Tuning the uniaxial stress of Al (fcc) by strain along [001] under uniaxial stress

Question: at which strain along [001] under uniaxial stress does the uniaxial stress of Al (fcc) reach -1.44 GPa, within 0.10 GPa? Calculations with MEAM in LAMMPS answer it. Runs can be made only at -2, -1, +1 and +2 %. Settings in between cannot be run.

First run: +2 %, giving 1.36 GPa. Because more stretching needs more tensile stress and the current value is too high, the next setting to try is +1 %. This yields 0.69 GPa. By a linear estimate the target lies near -2.2 %. The nearest setting available is -2 %. Result: -1.48 GPa. The target was -1.44 GPa. This result is within the tolerance, so the search ends.